The task is to find the share of Se replaced by S at which GaAgHg2Se4 (I-42m) has a mean nearest-neighbour distance of 2.55 Å, to within 0.01 Å, using calculations with PET-OMat-S in UPET 0.3.1. Only 0, 25, 50, 75 and 100 % are available as settings for the runs, and any answer must be chosen from among them.

At 25 %, where we start, the calculation gives 2.48 Å. The result falls short of the target. To find out which way to move, we need a second run, at 75 %, and this one gives 2.43 Å.

Because the result moved away from the target, we switch to the opposite side and run at 0 %, which gives 2.55 Å. That is close enough to the target of 2.55 Å, and the search stops after three runs.